Using PBE in GPAW 26.7.0, runs at several settings of the biaxial strain in the (0001) plane are made until the in-plane stress of Hf3CN2 (P-3m1) lies within 0.80 GPa of 7.56 GPa. The available settings are limited to -1.6, -0.8, +0.8 and +1.6 %.

We start at +0.8 %, which gives 4.14 GPa. So far the value is too low. The next setting, +1.6 %, is chosen on the side indicated by the fact that more stretching needs more tensile stress, and it gives 7.99 GPa. This meets the target of 7.56 GPa within the tolerance, and no further runs are needed.